Screening crystals that contain indium for a given Young's modulus

This section looks for a Young's modulus of 85 GPa, within 5 GPa, among 10 crystals that contain indium. We compute the Young's modulus of each candidate separately, with PET-OMAD-S in UPET. The formation energy of each candidate is known from earlier calculations. The values are listed below.

```
candidate,formation energy (eV/atom)
AlGa5In2P8 (P3m1),-0.3432
Al2In2Sb3As (Pm),-0.1107
Al4Ga3In3Sb10 (Pm),-0.0970
ScAlInN3 (P3m1),-1.0072
Ga2In5As7 (R3m),-0.2087
Sc5InN6 (Cm),-1.6095
Al2GaIn2P5 (Cm),-0.3770
Ga2In2SbAs3 (Cm),-0.1847
AlGa3InAs5 (R3m),-0.2940
Ti3InC (Pm-3m),-0.6300
```

Earlier work on crystals that contain indium shows a trend. A higher formation energy mostly comes with a lower Young's modulus. The next candidate is chosen with this in mind.

Ga2In5As7 is calculated first. It gives 68 GPa.

The result is too low. We turn to a lower formation energy and choose AlGa5In2P8 (−0.3432 eV/atom). It yields 99 GPa.

A linear estimate from the last two results points to a formation energy near −0.2825 eV/atom. The closest remaining candidate is AlGa3InAs5 (−0.2940 eV/atom). Its result is 83 GPa.

The crystal matches the target within the tolerance. The search ends.